Selection of a crystal from crystals of space group R-3m by its transverse speed of sound

For 15 crystals of space group R-3m, the aim is to find one with a transverse speed of sound of 2.64 km/s (tolerance 0.10 km/s). The transverse speed of sound was obtained one candidate at a time, using PET-OMAD-S in UPET.

For each candidate, mean nearest-neighbour distance is already known from earlier calculations and is listed here:

```
candidate	mean nearest-neighbour distance (Å)
RbYS2	2.88
Cu5Pt3	2.61
SiGe	2.37
ZrTa2B6	2.00
Nb5CN4	2.18
MgHfSb2	2.91
Ge2TeS	2.77
Mg3ZnSe4	2.69
ScTi2B6	1.97
Hf3Si3N8	1.89
SnPbTe2	3.16
TiTaAl2Ru4	2.61
YZrN2	2.31
K3Cu3P2	2.65
NaCoO2	2.02
```

Previous results on crystals of space group R-3m were used as a guide. For these, a larger mean nearest-neighbour distance has mostly been accompanied by a lower transverse speed of sound.

The first candidate is Mg3ZnSe4, for which a transverse speed of sound of 2.80 km/s is obtained.

The value is too high. A candidate with a larger mean nearest-neighbour distance, RbYS2 at 2.88 Å, was calculated next and yields 2.69 km/s.

This is therefore the crystal that was being looked for, with the target of 2.64 km/s met within tolerance.